## The lattice parameter a of crystals of space group P-43m: a targeted search

Aim of this experiment: find, among 12 crystals of space group P-43m, one with a lattice parameter a of 6.48 Å (tolerance 0.03 Å). Method: Stillinger-Weber in LAMMPS, one candidate after the other. The following table gives the known mean atomic mass of the candidates.

```
candidate  mean atomic mass (u)
Zn4SeS3                      55
Cd4Se3S                      90
Zn3HgSe4                     89
Cd3HgSe4                    107
Zn3CdS4                      55
Cd3HgTe4                    131
ZnHg3Te4                    147
Zn3HgTe4                    113
Zn3CdTe4                    102
Zn4Se3S                      66
Zn4Te3S                      85
Hg4TeS3                     128
```

Among crystals of space group P-43m, a higher mean atomic mass mostly goes with a larger lattice parameter a, as earlier results show. We use this to choose which candidate to calculate. Run 1: Zn3HgTe4, which gives 6.19 Å. That is too low, so a crystal with a higher mean atomic mass is next: Cd3HgTe4, with a mean atomic mass of 131 u. It gives 6.47 Å. This crystal is therefore the one we were looking for, and the search ends after two runs.